**Finding the biaxial strain in the (0001) plane that gives MgCdGeSnO6 (R3) the wanted density**

Using vdW-DF-cx in SIESTA 5.4.2, we looked for the biaxial strain in the (0001) plane at which the density of MgCdGeSnO6 (R3) comes to 6.10 g/cm³, allowing a deviation of 0.02 g/cm³. The available runs are restricted to -3, -1.5, 0, +1.5 and +3 %, and intermediate settings were not computed.

At 0 %, the starting point, the result is 6.20 g/cm³.

It is known that stretching a crystal usually lowers its density. As the value so far is too high, the search turned to +1.5 %, where the result was 6.09 g/cm³.

With 6.09 g/cm³ at +1.5 %, the target of 6.10 g/cm³ is met, and the search ends after two runs.

Between the runs, an interpolation places the exact value of 6.10 g/cm³ at roughly +1.36 %.